A worked search through crystals of space group P-4m2 for a given elastic constant C33

The task is to find which of 9 crystals of space group P-4m2 has an elastic constant C33 of 86 GPa, within 9 GPa. For this, the elastic constant C33 of one candidate after another is calculated with MACE-MPA-0, using MACE. For each candidate, the mean nearest-neighbour distance has been calculated before. The values are as follows.

```json
[
  {"candidate": "Ge3Sn", "mean nearest-neighbour distance (Å)": 2.5371},
  {"candidate": "Mn3Ga2Fe3C2", "mean nearest-neighbour distance (Å)": 2.0591},
  {"candidate": "Fe3Co2Pd7", "mean nearest-neighbour distance (Å)": 2.6885},
  {"candidate": "FeCo3Cu3W", "mean nearest-neighbour distance (Å)": 2.5309},
  {"candidate": "Mg2Co3Cu3C2", "mean nearest-neighbour distance (Å)": 2.0645},
  {"candidate": "MgZnS2", "mean nearest-neighbour distance (Å)": 2.3958},
  {"candidate": "MnFeCo2Ni4", "mean nearest-neighbour distance (Å)": 2.4998},
  {"candidate": "Mg4Te3Se", "mean nearest-neighbour distance (Å)": 2.7385},
  {"candidate": "LiGa3As2Se2", "mean nearest-neighbour distance (Å)": 2.4861}
]
```

For crystals of space group P-4m2, the mean nearest-neighbour distance and the elastic constant C33 have mostly moved in opposite directions in earlier results: a larger mean nearest-neighbour distance went with a lower elastic constant C33. The next candidate is chosen on this basis.

First, Mn3Ga2Fe3C2 is calculated, and a value of 304 GPa is found.

This result is too high, so a crystal with a larger mean nearest-neighbour distance is chosen next: Ge3Sn, whose mean nearest-neighbour distance is 2.5371 Å. It gives 81 GPa.

Since the result is close enough to the target, 86 GPa, this crystal is taken as the answer.